# Finding the biaxial strain in its plane that gives CaH2O2 (single layer) a chosen electron affinity

Which biaxial strain in its plane gives CaH2O2 (single layer) an electron affinity of 1.268 eV? A result within 0.005 eV counts as a hit. Runs are made with PBE in GPAW. Only a fixed set of settings is available. These are -3, -1.5, 0, +1.5 and +3 %.

The first setting tried is 0 %. It yields 1.214 eV.

This value is too low. One run does not show which way to go. So we make a second run at +3 %. It gives 1.267 eV.

The tolerance is met. The search took two runs in total.